## A screen of crystals that contain yttrium for a chosen band gap

The goal is a band gap of 4.54 eV, within 0.20 eV, among 11 crystals that contain yttrium. Each candidate is calculated in turn, using r2SCAN in GPAW. Prior to these calculations, each structure was relaxed using PBEsol. The candidates and their known mean atomic masses are as follows.

| candidate | mean atomic mass (u) |
|---|---|
| LaYH6O6 (P-6) | 23.6 |
| Lu2YScO6 (R32) | 58.0 |
| Na3CaYS4 (P-43m) | 36.2 |
| Y2AlGaO6 (R-3) | 37.1 |
| YGaO3 (R-3c) | 41.3 |
| YZn (CsCl type) | 77.1 |
| YGaN2 (R-3m) | 46.7 |
| YCu2Ge2 (I4/mmm) | 72.3 |
| CaY2Te2Se2 (P2/m) | 90.1 |
| YSc3S4 (Pm-3m) | 44.0 |
| YIn3 (Cu3Au type) | 108.3 |

Guiding the search is a trend seen earlier in crystals that contain yttrium, whose members with a higher mean atomic mass mostly show a smaller band gap.

For Na3CaYS4, the first candidate, the result is 3.42 eV. The value lies below the target. Next is LaYH6O6, whose mean atomic mass of 23.6 u is lower, and it gives 4.49 eV. With this result, the crystal that was looked for is found after two runs.